The goal is the pressure at which InBAsP (R3m) has a volume per atom of 19.63 Å³, to within 0.10 Å³. Each run uses PBE in GPAW. Only 0, 2.5, 5 and 7.5 GPa are open to calculation.

The first run, at 5 GPa, gives 17.09 Å³. Current value: too low. Because pressure lowers the volume per atom, we move to 2.5 GPa. Result: 17.68 Å³. That is closer, yet still short of the target. So we continue to 0 GPa and get 19.57 Å³. Close enough to the target of 19.63 Å³. The search ends after three runs.